## Tuning the formation energy of HfSn3O8 (Pmmm) by share of Sn replaced by Si

This section finds, by PBEsol calculations in GPAW, the share of Sn replaced by Si at which the formation energy of HfSn3O8 (Pmmm) comes within 0.0200 eV/atom of -2.2453 eV/atom. Calculations are available only at 0, 33.3, 66.7 and 100 %.

The search begins at 0 % with a result of -2.1976 eV/atom. Run 1 was placed at a boundary setting and returned a value above the target. All remaining candidates lie on one side of it. The next run, at 66.7 %, returned -2.5356 eV/atom.

Runs at 0 % and 66.7 % enclose the target. The intermediate setting 33.3 % gives -2.2880 eV/atom. The search ends without a match. Settings 0 % and 33.3 % are neighbours and their results enclose -2.2453 eV/atom, yet both fall outside the tolerance. Closest: 33.3 %, -2.2880 eV/atom. Interpolated setting for the target: about 18 %.